Which of the 12 crystals of space group Pnma has a mean nearest-neighbour distance of 2.28 Å? A result within 0.03 Å is accepted, and the mean nearest-neighbour distance is obtained for each candidate separately from PBE calculations in GPAW 26.7.0.

The mean atomic mass of each candidate is already known and is listed below.

```
candidate  mean atomic mass (u)
VSi                          40
GeF2                         37
PbF2                         82
FeB                          33
HfNbSi                      100
PbAs2S4                      69
CoMoB                        55
FeP                          43
SrSnO3                       51
BaSi2                        64
SiGe                         50
MnCoP                        48
```

Earlier results for crystals of space group Pnma show a tendency for a higher mean atomic mass to go with a larger mean nearest-neighbour distance, and this tendency guides the search.

1. The first candidate is HfNbSi, and its mean nearest-neighbour distance is found to be 2.66 Å.
2. Since the result exceeds the target, the next candidate should have a lower mean atomic mass. BaSi2 is chosen (64 u), and 2.75 Å is obtained.
3. Against expectation, BaSi2 has taken the search further from the target. Thus the mean atomic mass alone does not decide the outcome, and further candidates must be tried. As the result is too high, FeB is taken next, its mean atomic mass of 33 u being lower. The calculation gives 1.97 Å.
4. A straight line through the last two results puts the target at a mean atomic mass of about 45 u. Of the remaining candidates, FeP comes nearest (43 u), and it gives 2.24 Å.
5. The value lies below the target. A candidate with a higher mean atomic mass is therefore needed, and MnCoP, with 48 u, is calculated, giving 2.26 Å.

The crystal sought has thus been found, after five runs.